**Matching a required mean nearest-neighbour distance within crystals of space group Amm2**

Among 10 crystals of space group Amm2, one with a mean nearest-neighbour distance of 2.3126 Å, within 0.0300 Å, is sought. Calculations use PBEsol in Quantum ESPRESSO 7.5, one candidate per run.

The candidates and their known mean atomic mass values are as follows.

```
candidate,mean atomic mass (u)
MnFeNi3Pd3,75.8
ZnGeO3,37.2
LaZrCoAu,121.5
Ti3Cu5IrW,83.7
GaB2SbN4,33.6
BaSrTi2O6,41.7
MgZn3O4,35.6
In5Cu3Sn3Sb,103.6
Mn3Ga2Fe3,59.0
Al2In2AsP3,56.4
```

For crystals of space group Amm2, earlier results show that those with a higher mean atomic mass mostly have a larger mean nearest-neighbour distance. The next candidate is chosen on this basis.

1. The search starts with BaSrTi2O6, which gives 2.0767 Å.
2. To raise the value, a crystal with a higher mean atomic mass is taken: Mn3Ga2Fe3, at 59.0 u. Its result is 2.4519 Å.
3. Joining the last two results by a straight line gives a mean atomic mass of roughly 52.6 u for the target. The closest candidate left is Al2In2AsP3, with 56.4 u. It gives 2.4313 Å.

The mean atomic mass window set by the results and the search rule, 41.7 u to 56.4 u, contains no untried candidate, so the search ends without a match. The closest result was for Al2In2AsP3, which gave 2.4313 Å.